### Screening crystals that contain cadmium for a specified formation energy

The aim is to identify, among 12 crystals that contain cadmium, a crystal whose formation energy is −0.8447 eV/atom to within 0.0400 eV/atom. Candidates are calculated one after another with r2SCAN using GPAW 26.7.0.

The following table gives the known mean atomic mass for all candidates.

```
candidate        structure  mean atomic mass (u)
CdPbAs2               Aem2                 117.4
NaCdSb              P4/nmm                  85.7
CdPb3S4               Pmmm                 107.8
Mg2Cd         antifluorite                  53.7
CdSe           zinc blende                  95.7
ZnCd3S4               P3m1                  66.4
Al2CdS2O2             Imma                  37.5
MgCd2S3             Pmn2_1                  57.6
Mg2Cd3Hg3Te8          P222                 125.5
Mg3Zn2Cd3S8             Pm                  49.8
LiLaCdSbAs            Pmmm                  91.0
CdPbSeS              I-4m2                 107.7
```

In earlier results for crystals that contain cadmium, the formation energy was mostly higher when the mean atomic mass was higher. This tendency is used to select among the candidates. For LiLaCdSbAs, the first crystal calculated, the formation energy is −0.7678 eV/atom. The value is above the target. Next comes a crystal with a lower mean atomic mass: NaCdSb, at 85.7 u. Its result is −0.4253 eV/atom. The result for NaCdSb moved away from the target, contrary to the rule of thumb. The mean atomic mass therefore does not determine the outcome alone. To bring the result down, a crystal with a lower mean atomic mass is chosen, namely MgCd2S3 at 57.6 u, and it yields −1.1014 eV/atom. On a straight line through the last two points, the target corresponds to a mean atomic mass of approximately 68.3 u. The nearest remaining crystal, ZnCd3S4 (66.4 u), gives −0.8406 eV/atom. With this result the target of −0.8447 eV/atom is met within the tolerance, and this crystal is therefore the answer.